The objective is to find, among 10 crystals that contain bismuth, a crystal whose maximum zone-centre phonon frequency without LO shift is 729.95 cm⁻¹ within 20.00 cm⁻¹. Each candidate is calculated separately with SevenNet-l3i5 in SevenNet. Values of the volume per atom from earlier calculations are available for all candidates and are tabulated below.

```
candidate	structure	volume per atom (Å³)
NbBiO5	Cc	13.542
Rb2Pb3Bi	R-3m	38.193
GaInBi2O6	P-3m1	15.232
CuBiCl4	Cmmm	27.630
CaMg2Bi2	P-3m1	30.811
CsBiTeSe	Pmm2	53.248
AlInBiAs	R3m	31.915
AlBiAsP	Pmm2	28.228
NaBiBr2F2	P4mm	19.780
La2TiBiO6	P4/mmm	15.164
```

Within crystals that contain bismuth, earlier results show a lower maximum zone-centre phonon frequency without LO shift for most of those with a larger volume per atom. This serves as a guide in choosing among the candidates. The first candidate is AlInBiAs, whose maximum zone-centre phonon frequency without LO shift comes out as 285.67 cm⁻¹. Since the result falls short of the target, the next candidate should have a smaller volume per atom. This is NbBiO5 (13.542 Å³), which gives 861.38 cm⁻¹. Using a linear estimate from the last two results, the target corresponds to a volume per atom of about 17.736 Å³. NaBiBr2F2 is closest with 19.780 Å³, and its calculation yields 262.92 cm⁻¹. A linear estimate from the last two results places the target near a volume per atom of 14.912 Å³. The closest remaining candidate is La2TiBiO6, at 15.164 Å³. Its result is 718.54 cm⁻¹. The search is therefore complete, with this crystal as the result after four runs.